At which share of S replaced by Cl does the distance to the site's neighbours of Al2HgS4 (P-42m) come to 2.4751 Å, within 0.0500 Å? This is answered with PET-OMat-S in UPET. The calculations cover only the settings 0, 6.25, 12.5 and 25 %.

At 0 %, the first run gives 2.3849 Å.

The opening run used the extreme setting at one end. Its result was too low. So the search moves inward to 6.25 %. This gives 2.6337 Å. The best available setting is 0 %, with 2.3849 Å. It is not within the tolerance of the target, 2.4751 Å. The target falls between the results of the neighbouring settings 0 % and 6.25 %. Interpolating linearly between them gives about 2.3 %.